### Screening crystals of space group R3 for a target minimum optical phonon frequency

Using SevenNet with SevenNet-l3i5, I went through 13 crystals of space group R3 one at a time to find one with a minimum optical phonon frequency of 79.49 cm⁻¹, within 5.00 cm⁻¹. For reference, the mean atomic mass of each candidate, known beforehand:

| candidate | mean atomic mass (u) |
|---|---|
| KNaNb2O6 | 34 |
| ScAlGaBiO6 | 45 |
| SiGeSn2O6 | 43 |
| Al5GaN6 | 24 |
| AlGaIn2Se6 | 80 |
| Ge3Sn3N8 | 49 |
| Co4Si3Ge | 49 |
| Cd2GeSnO6 | 51 |
| LuScAlBiO6 | 55 |
| MgIn2GeO6 | 42 |
| Ge3Sn3As8 | 84 |
| ScFeBi2O6 | 61 |
| Ge3Sn3P8 | 59 |

The choice leans on earlier results for crystals of space group R3, where a higher mean atomic mass has mostly meant a lower minimum optical phonon frequency. Starting with LuScAlBiO6, the calculated minimum optical phonon frequency is 110.07 cm⁻¹. That's too high, so next is a crystal with a higher mean atomic mass: ScFeBi2O6, at 61 u. It gives 79.28 cm⁻¹. This result fits, so this crystal is the answer and the search ends.